At which pressure does the lattice parameter a of TaVO5 (P2_1/m) come to 3.884 Å, within 0.003 Å? This is answered by r2SCAN calculations carried out in VASP 6.6.1. The settings available for runs are limited to 0, 1.5, 3, 4.5 and 6 GPa.

The first run, at 0 GPa, gives 3.916 Å.

It is known that pressure usually shortens the lattice parameters. With the current value too high, 3 GPa was therefore chosen next, and 3.884 Å was obtained. This result lies within the tolerance of the target value, so no further runs were made.